Search among single layers for a target ionisation energy

Among 10 single layers, one with an ionisation energy of 4.1 eV, within 0.1 eV, was sought. Candidates were calculated one after another with PBE+D3 in PySCF 2.15.1. The geometries came from an earlier relaxation with PBE+D3(BJ). Each candidate's band gap, as obtained in earlier calculations, is given in the following table.

```
candidate  band gap (eV)
AgI                2.130
GaInSeS            1.357
Sb2S3              0.776
BiSbTe3            0.826
InTe               1.672
InSe               1.620
Sb2Te3             0.727
InS                1.827
BiSbTeSe2          0.905
BiBr3              3.024
```

For single layers, earlier results indicated that the ionisation energy was mostly higher when the band gap was larger. Candidates were picked on that basis. Candidate 1, BiBr3, gave an ionisation energy of 7.3 eV. Above target, so the search moved to a smaller band gap: Sb2Te3 (0.727 eV) gave 4.0 eV. The match was found here, after two runs.